This section searches for the biaxial strain in the (001) plane at which SiGe (I-4m2) has a density of 4.003 g/cm³, within 0.005 g/cm³. The runs use PET-OMAD-S in UPET 0.3.1. No values are stored for settings other than -2.4, -1.6, -0.8 and 0 %.

The first run, at 0 %, gives 3.932 g/cm³. It is known that stretching a crystal usually lowers its density. With the current value too low, the next setting is -1.6 %, and it gives 4.003 g/cm³. That result is close enough to 4.003 g/cm³, and the search stops after two runs.